Goal: among 15 crystals of space group C2/m, find one whose mean nearest-neighbour distance is 1.716 Å within 0.050 Å. Calculations use r2SCAN in VASP, one crystal at a time.

The mean atomic mass of each candidate is already known:

\begin{tabular}{lr}
\hline
candidate & mean atomic mass (u) \\
\hline
InAgSn2 & 115.0 \\
TaSeN & 91.3 \\
TaMo7 & 106.6 \\
Li3In2CoO6 & 33.8 \\
HfTa3N4 & 97.2 \\
CaC2 & 21.4 \\
FeH4Cl2O2 & 18.1 \\
MgV2O6 & 24.7 \\
Sn2Pb3S5 & 101.9 \\
Zr4TeSeN4 & 62.7 \\
Ag3W5 & 155.4 \\
Sn6Te5Se & 119.1 \\
Ni2Pt2W & 138.3 \\
FeSe4 & 74.3 \\
Sr2PtTeO6 & 59.4 \\
\hline
\end{tabular}

We use a trend from earlier results for crystals of space group C2/m: where the mean atomic mass is higher, the mean nearest-neighbour distance is mostly larger. We calculate Sn2Pb3S5 first and get 2.907 Å. Above target. FeH4Cl2O2 has a lower mean atomic mass, 18.1 u, and gives 1.376 Å. Fitting a straight line to the last two results points to about 36.7 u in mean atomic mass. Among those left, Li3In2CoO6 is nearest with 33.8 u. Its result is 2.019 Å. From the last two results, a straight line gives about 26.4 u for the mean atomic mass. We take MgV2O6 (24.7 u) and get 1.737 Å. This is the crystal we wanted. We stop here.